Screening films with (001) faces for a given ionisation energy

The question is which of 9 films with (001) faces has an ionisation energy within 0.100 eV of 7.686 eV. HSEsol calculations in VASP are done for one candidate at a time. All structures used here had previously been relaxed with r2SCAN. Earlier calculations provide the band gap for all candidates, as listed below.

| candidate | crystal structure | film | band gap (eV) |
|---|---|---|---|
| YbS(001) | rock salt | 17.0 Å | 2.7 |
| BeO(001) | P4_2/mnm | 8.1 Å | 7.0 |
| ScGaO3(001) | Pnma | 10.0 Å | 4.4 |
| MgTe(001) | rock salt | 11.9 Å | 1.4 |
| CaTiO3(001) | Pnma | 5.3 Å | 4.5 |
| TiO2(001) | Pnma | 18.1 Å | 4.1 |
| Ta2O5(001) | C2/c | 8.1 Å | 4.4 |
| MgZnO2(001) | I4_1/amd | 8.5 Å | 2.9 |
| YWN3(001) | C2/c | 11.6 Å | 2.6 |

For films with (001) faces, earlier results indicate that the ionisation energy is mostly higher when the band gap is larger. This rule guided the next choice.

MgTe(001) is calculated first. Its ionisation energy is 5.537 eV.

Too low a value calls for a larger band gap. The next candidate, TiO2(001) with 4.1 eV, gives 7.667 eV.

This crystal is therefore the one that was looked for.